### Defect formation energy across point defects in crystals that contain nitrogen: locating a wanted value

The task is to find which of 12 point defects in crystals that contain nitrogen has a defect formation energy of 5.018 eV, within 0.300 eV. The defect formation energy is calculated for one candidate at a time with MACE-MPA-0 in MACE.

Earlier calculations give the outward shift of the neighbours of each candidate, listed in the table below.

| candidate | crystal structure | defect | mean outward shift of neighbours (Å) |
|---|---|---|---|
| HfTi4N5 | R-3m | Ti-on-Hf antisite, cell of 40 atoms | -0.03 |
| TiWN2 | Pmm2 | Ti-on-W antisite, cell of 32 atoms | 0.00 |
| WMoN2 | P3m1 | W vacancy (site 1 of 2), cell of 31 atoms | 0.00 |
| Ti4CN3 | Pm-3m | Ti vacancy (next to 2 C and 4 N), cell of 31 atoms | 0.05 |
| CrW3C2N2 | Fmm2 | W vacancy (next to 4 C and 2 N), −2.4% biaxial strain in the (001) plane, cell of 23 atoms | -0.01 |
| TiTaNb2N4 | P3m1 | N vacancy (next to 3 Ta and 3 Ti), +1.5% biaxial strain in the (0001) plane, cell of 31 atoms | 0.01 |
| Al4GaN5 | R3m | Ga vacancy, cell of 39 atoms | 0.14 |
| Sn3N4 | Fd-3m | Sn vacancy (6-fold site), cell of 27 atoms | 0.14 |
| Si3Ge3N8 | R-3m | N vacancy (next to 1 Ge and 3 Si), cell of 27 atoms | 0.03 |
| HfSi2GeSn2N8 | Pm | N vacancy (site 5 of 8), cell of 27 atoms | -0.13 |
| Ta2W2CN3 | Cmm2 | C vacancy, cell of 31 atoms | -0.03 |
| AlIn2N3 | P3m1 | In vacancy (site 3 of 4), cell of 35 atoms | 0.05 |

In earlier results for point defects in crystals that contain nitrogen, the defect formation energy has mostly been higher where the outward shift of the neighbours is larger, so the outward shift of the neighbours serves as a guide for picking candidates.

The first candidate is the Ti-on-W antisite in TiWN2, and its defect formation energy comes out as -2.278 eV.

That is too low, so the next candidate has a larger outward shift of the neighbours: the Ga vacancy in Al4GaN5, with 0.14 Å. It gives 6.891 eV.

Since the value is too high, we pick the Ti vacancy in Ti4CN3, whose outward shift of the neighbours is smaller at 0.05 Å. The calculation gives 4.990 eV.

Its result is within the tolerance, so the search stops here with this crystal as the answer.